Finding the strain along [11-20] under uniaxial stress that gives SiGe (wurtzite) the wanted volume per atom

At which strain along [11-20] under uniaxial stress does the volume per atom of SiGe (wurtzite) reach 21.814 Å³, within 0.030 Å³? We answer this with PW91 calculations in GPAW. The workflow accepts only -4.5, -3, -1.5 and 0 % as settings, so the answer has to come from this list.

At 0 %, the first calculation yields 22.018 Å³. With the value too high, we turn to -3 %, because stretching a crystal usually gives it more volume. This run gives 21.580 Å³. From the last two runs, a linear estimate gives about -1.4 %. The nearest setting we can use is -1.5 %, and it gives 21.800 Å³. With this result inside the tolerance, the search is complete.